Using GPAW with HSE06@PBE, candidates among 9 crystals of space group Cm are calculated one by one until one has a band gap of 1.05 eV, within 0.09 eV. Geometries come from an earlier relaxation with PBEsol. Listed below is the mean atomic mass of every candidate, known in advance.

| candidate | mean atomic mass (u) |
|---|---|
| AlB5Sb6 | 67.63 |
| Al6Sb3AsP2 | 55.34 |
| Al5GaSb6 | 77.93 |
| Cd3TeSe2 | 103.80 |
| Al3In2BN6 | 33.79 |
| Si3GeC4 | 25.62 |
| TaNbO5 | 50.55 |
| Si5GeC6 | 23.76 |
| Al3Ga3InP7 | 44.41 |

Guide for the choice: in earlier results for crystals of space group Cm, a higher mean atomic mass mostly comes with a smaller band gap. First candidate: Al5GaSb6, with a band gap of 1.43 eV. Since the value is too high, a crystal with a higher mean atomic mass is chosen next. This is Cd3TeSe2, with 103.80 u, and it gives 1.06 eV. Match found. The search ends with this crystal.